## Target Debye temperature within crystals that contain indium

Target: a Debye temperature of 440.0 K, within 20.0 K, among 14 crystals that contain indium. Candidates are run one by one with PET-OMAD-S in UPET 0.3.1. Known mean atomic masses of the candidates:

| candidate | structure | mean atomic mass (u) |
|---|---|---|
| Al5In3Sb2As2P4 | Cm | 62.3 |
| AlIn6Sb7 | R3m | 112.0 |
| Na2InCuP2 | P-4m2 | 47.7 |
| Sc4AlInSb6 | Cm | 87.7 |
| GaIn3Sb4 | P-43m | 112.7 |
| Ga4In2As3P3 | Cm | 68.9 |
| In5AsP4 | Cm | 77.3 |
| Li2In4Bi2Se3S | C2 | 96.7 |
| Sc2AlInN4 | C2/m | 36.0 |
| Ga2InSb3 | I-4m2 | 103.3 |
| Ga2In5Sb7 | R3m | 111.8 |
| Sc5InN6 | C2/m | 35.3 |
| AlGaInAs3 | P3m1 | 72.7 |
| Al4GaInAs2P4 | C2 | 47.2 |

The choice is guided by earlier results for crystals that contain indium: where the mean atomic mass is higher, the Debye temperature is mostly lower. Ga2In5Sb7 is run first and yields 201.3 K. Below the target. A lower mean atomic mass is tried with In5AsP4 (77.3 u), which gives 277.8 K. To bring the value up, Na2InCuP2 follows, whose mean atomic mass of 47.7 u is lower. Result: 284.8 K. Too low. Next comes Sc5InN6, with a lower mean atomic mass of 35.3 u, giving 751.1 K. A linear estimate gives a mean atomic mass of about 43.6 u. The closest remaining candidate is Al4GaInAs2P4, at 47.2 u, with 385.6 K. The result falls short, so the search moves to a lower mean atomic mass: Sc2AlInN4 (36.0 u) yields 696.3 K. Outcome: no match. The results and the search rule set a window for mean atomic mass from 36.0 u to 47.2 u. No untried candidate lies in the window. The closest result was 385.6 K, for Al4GaInAs2P4.